Searching among crystals of space group C2/m for a target volume per atom

Using PBE+D3(BJ) in VASP, we calculate the volume per atom of 14 crystals of space group C2/m one at a time until one comes to 25.34 Å³, within 0.40 Å³.

The table below gives the known mean atomic mass of each candidate.

| candidate | mean atomic mass (u) |
|---|---|
| HgH4C4N2Cl2 | 27 |
| GaAgBr4 | 83 |
| CdHgCl4 | 76 |
| GaAuBr4 | 98 |
| Zr2HfTaSe8 | 98 |
| CdHgBr4 | 105 |
| HfTaSe4 | 113 |
| VPtSe4 | 94 |
| AgBiCl4 | 76 |
| CdHgI4 | 137 |
| ZrTi2SnS8 | 47 |
| LiBiCl4 | 60 |
| NbS2Cl2 | 46 |
| YCBr | 60 |

The choice is guided by what earlier results show for crystals of space group C2/m, namely that a higher mean atomic mass mostly comes with a larger volume per atom.

Our first choice is GaAuBr4. Its volume per atom is 28.69 Å³. To bring the value down, we pick GaAgBr4, whose mean atomic mass of 83 u is lower. This yields 26.81 Å³. Too high. The next candidate, CdHgCl4, has a lower mean atomic mass (76 u) and gives 25.53 Å³. That matches 25.34 Å³ within the tolerance, so this crystal is the one sought, found after three runs.